**Which biaxial strain in the (0001) plane gives the minimum direct gap we want for ZnSiN2 (R-3m)**

We want the biaxial strain in the (0001) plane at which ZnSiN2 (R-3m) has a minimum direct gap of 2.84 eV, to within 0.02 eV. To find it we run LDA in Quantum ESPRESSO 7.5 at several settings. The atomic positions and cell shapes used here were obtained earlier with PBE. The setup allows runs at -3, -2, -1 and 0 % and at nothing in between.

Our first setting is 0 %. It gives 2.58 eV.
With the first run at an end of the range and its value too low, there is just one side left to search. Next in line is -2 %, giving 2.83 eV.
That is close enough to 2.84 eV to count, so the search ends after two runs.